Crystals of space group C2/m: selection by volume per atom

This section searches 14 crystals of space group C2/m for a crystal with a volume per atom of 24.8 Å³, allowing a deviation of 0.5 Å³. Calculations with rVV10 in VASP 6.6.1 are carried out for one candidate after another. The table lists each candidate together with its mean atomic mass, which is already known.

| candidate | mean atomic mass (u) |
|---|---|
| H4C9N2O | 9.8 |
| VCl2 | 40.6 |
| WMoTe3S | 115.8 |
| ZrPtS4 | 69.1 |
| NiPS3 | 37.2 |
| PdSiS3 | 46.1 |
| CrBr2 | 70.6 |
| SnPb3Se4 | 132.0 |
| GePb3Se4 | 126.3 |
| CrPS4 | 35.2 |
| PS2 | 31.7 |
| HfVS4 | 59.6 |
| Ag | 107.9 |
| AsS2 | 46.3 |

The choice is guided by earlier results for crystals of space group C2/m, in which a higher mean atomic mass was mostly accompanied by a larger volume per atom.

For the first candidate, H4C9N2O, the calculated volume per atom is 9.5 Å³. This is too low, so the next candidate should have a higher mean atomic mass: Ag, with 107.9 u. It gives 18.1 Å³. The result lies below the target, so the search turns to SnPb3Se4, whose mean atomic mass of 132.0 u is higher. Its calculated value is 32.1 Å³. A linear estimate from the last two results suggests a mean atomic mass of roughly 119.4 u. The closest remaining candidate is WMoTe3S (115.8 u), which yields 24.6 Å³. That result is within the tolerance, so this is the crystal that was sought.